Task: find the biaxial strain in the (001) plane at which the density of Pt (fcc) reaches 20.595 g/cm³, within 0.030 g/cm³. Each run calculates the density with PBE in Quantum ESPRESSO. Only the settings -3, -1.5, 0, +1.5 and +3 % are available for runs.

The first run, at +3 %, gives 20.474 g/cm³. The current value is too low. Since stretching a crystal usually lowers its density, the next run uses +1.5 %, which gives 20.598 g/cm³. This meets the target 20.595 g/cm³ within the tolerance. The search ends here, after two runs. Interpolation between the runs puts an exact 20.595 g/cm³ at about +1.54 %.